Finding the share of Ti replaced by Nb that gives TiH2 (fluorite) a chosen bulk modulus

We look for the share of Ti replaced by Nb that gives TiH2 (fluorite) a bulk modulus of 169.69 GPa, to within 2.00 GPa. Each run is a PBEsol calculation in Quantum ESPRESSO. We may pick from 25, 50, 75 and 100 %. No other setting can be run.

Run one is at 75 %. It yields 180.98 GPa. That is too high. One run does not show which way to go. So a second run follows at 50 %. It gives 170.28 GPa. The result matches 169.69 GPa within the tolerance. We stop here.